The aim is the biaxial strain in the (100) plane that brings the minimum direct gap of SnO2 (rutile) to 1.159 eV, within 0.010 eV. Calculations with WC in FLEUR MaX-R8.1 answer this. The structures had been relaxed with HSE06 before these calculations. Calculations are available only at -0.75, 0, +0.75 and +1.5 %.

The first run, at +1.5 %, gives 0.910 eV. The first run used an extreme setting and gave a value below the target, so only settings on one side remain. The next is 0 %, which gives 1.072 eV. A linear estimate from the last two runs puts the target at about -0.81 %. The nearest setting available is -0.75 %, which gives 1.161 eV. The target of 1.159 eV is thus met within tolerance, after three runs.